At what biaxial strain in the (0001) plane does the in-plane stress of ScMnIn2Ni4 (R-3m) reach -4.135 GPa, within 0.400 GPa? Calculations with PBE in VASP answer this question. The available runs are limited to -1.5, -0.75, +0.75 and +1.5 %.

A first calculation at +1.5 % gives 3.568 GPa. The current value is too high. Since more stretching needs more tensile stress, the setting should move accordingly. The next run uses +0.75 %. Its value is 1.835 GPa.

The last two runs define a straight line. It meets the target at roughly -1.83 %, so the next run is at -1.5 %. The value is -3.932 GPa. This meets the target of -4.135 GPa within the tolerance. The search stops after three runs.